Screening crystals with the cubic perovskite structure for a crystal with a given transverse speed of sound

We screen 12 crystals with the cubic perovskite structure for a transverse speed of sound of 5.3 km/s, allowing 0.1 km/s, with sequential rigid-ion Morse calculations in LAMMPS.

The table below gives the volume per atom of every candidate from earlier calculations.

```
candidate,volume per atom (Å³)
BaZrO3,14.8
SrTiO3,12.1
ScAlO3,10.0
CaTiO3,11.4
BaSiO3,11.3
CaGeO3,10.5
SrGeO3,11.2
BaTiO3,12.8
CaSnO3,12.9
BaGeO3,12.0
BaSnO3,14.0
MgTiO3,11.1
```

The choice of candidates follows a trend seen in earlier results for crystals with the cubic perovskite structure. In these, a larger volume per atom usually comes with a lower transverse speed of sound. The first candidate is SrTiO3, whose transverse speed of sound comes out at 4.4 km/s. This is too low, so we turn to a crystal with a smaller volume per atom: ScAlO3, with a volume per atom of 10.0 Å³, gives 5.2 km/s. This crystal is therefore the one we look for, and the search ends.